Using PBEsol in Quantum ESPRESSO, we search for the biaxial strain in the (100) plane at which the strain normal to the plane of GaInSbP (Pmm2) equals -1.51 % to within 0.20 %. Here the choice is limited: a run can be performed at -2.4, -1.2, +1.2 and +2.4 %, and at no other setting.

Our first run is made at +1.2 % and returns -0.73 %. So far the result is too high. Physics tells us that a crystal that is stretched in a plane usually gets thinner across it, and following that hint we move to +2.4 %, where the value comes out at -1.56 %. This meets the target of -1.51 % within the tolerance, which brings the search to an end.